The aim was to find the strain along [110] under uniaxial stress at which the transverse strain of CaBr2 (rutile) reached -0.196 % within 0.040 %. This was determined from MACE-MPA-0 calculations in MACE 0.3.16. The grid of settings comprised -2, -1, +1 and +2 % only.

Starting at -2 %, we obtained 0.409 %. The result was too high. It is known that a crystal that is stretched in one direction usually shrinks across it. The search therefore moved to +1 %, and this run gave -0.183 %. The result met the target of -0.196 % within the tolerance, so no further runs were made.